## On the density of crystals of two elements and the search for a target value

To identify which of 12 crystals of two elements has a density of 5.22 g/cm³ within 0.20 g/cm³, we compute the density of individual candidates sequentially with PBE in the unnamed plane-wave code.

The candidates and their known mean atomic mass are listed as follows.

| candidate | structure | mean atomic mass (u) |
|---|---|---|
| SiC4 | P6_3/mmc | 15 |
| GaSb | I4mm | 96 |
| GaH6 | Im-3m | 11 |
| W2Cl3 | P-3m1 | 95 |
| ZrSb3 | P6_3/mmc | 114 |
| EuS2 | fluorite | 72 |
| Al3Te2 | R-3c | 67 |
| Si5Ge | P6/mmm | 36 |
| GaSe4 | Im-3m | 77 |
| W3Bi | I4/mmm | 190 |
| B3As4 | P6_3/m | 47 |
| CuSb3 | P6_3/mmc | 107 |

For crystals of two elements, prior data suggest that the mean atomic mass and the density rise together: a higher mean atomic mass mostly coincides with a higher density. This relation is used to guide the search.

1. The initial candidate, GaSb, returns a density of 6.02 g/cm³.
2. The value lies above the target. The next candidate, W2Cl3, has a lower mean atomic mass of 95 u and gives 7.04 g/cm³.
3. Contrary to the rule of thumb, W2Cl3 moved the result away from the target. Evidently the mean atomic mass does not account for everything, and the search goes on. With the result too high, EuS2 is selected for its lower mean atomic mass (72 u). Its calculated value is 4.73 g/cm³.
4. A linear estimate from the two most recent results suggests a mean atomic mass of approximately 77 u. The nearest remaining candidate is GaSe4, with 77 u, which yields 5.33 g/cm³.

Accordingly, this is the crystal in question, and the search ends here.